### Search over biaxial strain in the (001) plane for a target density of GaIn3As4 (P-43m)

Which biaxial strain in the (001) plane gives GaIn3As4 (P-43m) a density of 5.470 g/cm³, to within 0.010 g/cm³? This is determined by calculations with PBEsol in Quantum ESPRESSO. The available settings are -1.5, 0, +1.5 and +3 %, and runs at any other setting are not possible.

A first calculation at 0 % yields 5.535 g/cm³. The search moves to +3 %, because the value is too high and stretching a crystal usually lowers its density. At +3 % the result is 5.398 g/cm³. A straight line through the last two runs reaches the target at about +1.4 %. The nearest available setting is +1.5 %, which gives 5.464 g/cm³. This is within the tolerance, and the search ends after three runs.